The volume per atom of RbNaH2O2 (Pm) as a function of biaxial strain in the (001) plane

For RbNaH2O2 (Pm), we want the biaxial strain in the (001) plane at which its volume per atom equals 17.46 Å³ within 0.04 Å³. Runs with PBE in VASP settle this. Only the settings 0, +1, +2 and +3 % were available for the calculations.

Our first run is at +2 %, and it comes out at 17.70 Å³. The value so far is too high. Since stretching a crystal usually gives it more volume, the next setting should lie on the side that corrects this, so we try +1 %, which gives 17.45 Å³. That is close enough to the target of 17.46 Å³, and the search stops after two runs.